The target is a minimum direct gap of 0.34 eV, with a tolerance of 0.04 eV, among 12 crystals of space group P2/m. Each candidate is calculated separately with r2SCAN+D3(BJ) in VASP.

Here is the volume per atom of each candidate, taken from earlier calculations:

\begin{tabular}{lr}
\hline
candidate & volume per atom (Å³) \\
\hline
ZrPtSn2Se8 & 25.4 \\
ZrHfTi2S8 & 20.8 \\
GaCuBr4 & 24.7 \\
HfSeS & 23.7 \\
SnSeS & 24.7 \\
GeSeS & 21.3 \\
Sb4Te4SeS & 30.3 \\
GeSn3Se8 & 25.5 \\
SbAsTeSe2 & 26.7 \\
PtSnS4 & 20.8 \\
ZrPtS4 & 20.6 \\
SiSeS & 19.8 \\
\hline
\end{tabular}

For crystals of space group P2/m, earlier results link a larger volume per atom to a smaller minimum direct gap in most cases. This is used to pick the next candidate.

1. The search begins with GeSn3Se8, which gives 0.57 eV.
2. To bring the value down, the next candidate has a larger volume per atom: SbAsTeSe2 (26.7 Å³). The result is 0.31 eV.

This is close enough to 0.34 eV, and the search ends here after two runs.